**Finding the biaxial strain in the (001) plane that gives Sr2HfSnO6 (P4/m) a target mean nearest-neighbour distance**

To find the biaxial strain in the (001) plane at which Sr2HfSnO6 (P4/m) has a mean nearest-neighbour distance of 2.1842 Å (within 0.0010 Å), I ran a series of MACE-MPA-0+D3(BJ) calculations in MACE. It should be said that the calculations are restricted to -1, 0, +1 and +2 %.

At -1 %, the calculation gives 2.1668 Å.

At this point the result is too low. It is known that stretching a crystal usually moves its atoms apart, so the search moves to +1 %. This gives 2.1846 Å.

This meets the target within the tolerance. The search is complete after two runs.